Determination of the share of Ga replaced by Al that yields a target lattice parameter c in Ga2In2AsP3 (R3m)

We determine the share of Ga replaced by Al at which the lattice parameter c of Ga2In2AsP3 (R3m) reaches 13.6334 Å to within 0.0020 Å, using PBE calculations performed with VASP 6.6.1. Runs could be performed exclusively at 0, 25, 50, 75 and 100 %, and no intermediate settings were considered.

At 100 %, the first result is 13.6165 Å.

A result that is too low at the outermost setting leaves only one direction open. The subsequent run therefore used 75 %, for which the value was 13.6205 Å.

The last step went in the right direction but not far enough, so the next run is made further on, at 25 %. It gives 13.6463 Å.

The straight line through the preceding two runs meets the target at roughly 50 %. At the nearest available setting, 50 %, the result is 13.6343 Å.

This falls within the tolerance, and the search is accordingly concluded.